We seek, among 11 films with (001) faces, a crystal with an ionisation energy of 6.4 eV to within 0.2 eV. Each candidate is calculated in turn with PBEsol, using ABINIT. Previous calculations have already established the band gap of the candidates, and these values are listed here.

| candidate | crystal structure | film | band gap (eV) |
|---|---|---|---|
| CaO(001) | – | 14 Å, Ca at the surface | 3.08 |
| BaH2(001) | Pnma | 7.8 Å | 2.54 |
| Sc4InN5(001) | I4/m | 6.8 Å | 1.15 |
| LiF(001) | rock salt | 16.0 Å | 6.98 |
| BaO(001) | rock salt | 14.0 Å | 2.01 |
| TlI(001) | – | 8 Å, Tl at the surface | 2.99 |
| TiO2(001) | – | 7 Å, O at the surface | 1.58 |
| ZrHfO4(001) | P2_1/c | 8.0 Å | 3.38 |
| ScInN2(001) | I4_1/amd | 6.8 Å | 0.17 |
| SiGeO4(001) | P2_1 | 14.1 Å | 2.90 |
| HfO2(001) | P2_1/c | 10.3 Å | 3.75 |

Among films with (001) faces, a larger band gap has mostly gone together with a higher ionisation energy in earlier results. The search makes use of this tendency.

1. Taking ScInN2(001) as the first candidate, we obtain an ionisation energy of 3.9 eV.
2. To raise the result, a crystal with a larger band gap is chosen, namely BaH2(001) at 2.54 eV, and it yields 3.7 eV.
3. The result for BaH2(001) departs from the target, against the rule of thumb, which makes clear that the band gap is not all that counts. The search proceeds nonetheless. As the last result is too low, we move to HfO2(001), whose band gap is larger at 3.75 eV, and obtain 7.1 eV.
4. A straight line through the last two results puts the target at a band gap of about 3.50 eV. Of the candidates left, ZrHfO4(001) comes nearest, with 3.38 eV, and it gives 6.4 eV.

This meets the target 6.4 eV within the tolerance, and the search among the crystals concludes after four runs.